Calculations with r2SCAN, performed in the unnamed plane-wave code, are used to determine the strain along [1-100] under uniaxial stress at which Cu3Sn (P6_3/mmc) attains a volume per atom of 14.03 Å³, within 0.01 Å³. The setting can take only the values -1.5, 0, +1.5 and +3 %, and no others are available for calculation.

Starting at 0 %, the calculation gives 14.07 Å³.

At this stage the result was too high. It is known that stretching a crystal usually gives it more volume. Accordingly, the search moved to -1.5 %, where the calculated value was 14.02 Å³.

This satisfies the tolerance. In total the search comprised two runs.